I was looking for one among 12 crystals that contain germanium with a volume per atom of 25.682 Å³, to within 0.700 Å³. Each candidate was calculated in turn in MACE 0.3.16 using MACE-MPA-0.

Each candidate's mean atomic mass was known in advance and is given here.

```
candidate	mean atomic mass (u)
Si2GeSnO8 (Cmm2)	31.29
Ge2SeS3 (Imm2)	53.40
Ni3RuSi3Ge (R3)	54.25
Ni3IrSiGe3 (Pm)	76.78
SiGe3 (P-6m2)	61.49
Zr2TiGeO8 (C2/m)	35.91
HfGeO4 (C2/m)	52.52
Si11Ge2SnC2 (Cm)	37.31
ZrGeTe4 (Cmc2_1)	112.38
Ge2Sn2Te3Se (Cm)	105.56
Ni3MoSi2Ge2 (Pm)	59.18
HfTi3Si6Ge2 (P2)	52.99
```

Earlier results for crystals that contain germanium showed that those with a higher mean atomic mass mostly had a larger volume per atom, so I used that to guide the choice.

First I calculated Si2GeSnO8. Its volume per atom was 9.521 Å³. That was too low, so I took a crystal with a higher mean atomic mass next: Ni3IrSiGe3, with a mean atomic mass of 76.78 u. It gave 13.919 Å³. The result was below the target, so the next candidate needed a higher mean atomic mass. I chose ZrGeTe4 (112.38 u), which gave 33.152 Å³. From a linear estimate based on the last two results, the target corresponded to a mean atomic mass of roughly 98.55 u. The closest remaining candidate was Ge2Sn2Te3Se, at 105.56 u, which gave 29.678 Å³. After four runs, I stopped the search with nothing found. The target was 25.682 Å³. The results and the search rule put the wanted mean atomic mass between 76.78 u and 105.56 u, and no candidate left untried had a mean atomic mass there. The nearest we got was Ge2Sn2Te3Se, with 29.678 Å³.